The aim is to find the biaxial strain in the (0001) plane at which the band gap of W4SeS7 (P3m1) reaches 1.109 eV, within 0.020 eV. This is determined by calculations with GFN1-xTB in tblite. Runs can be performed at -1, -0.5, 0, +0.5 and +1 %, and at no other setting.

The search starts at -0.5 %, with a result of 1.358 eV.

The value is too high. One run does not indicate the direction, so a second run follows at +0.5 %, giving 1.115 eV. This meets the target within the tolerance. In total, two runs were needed.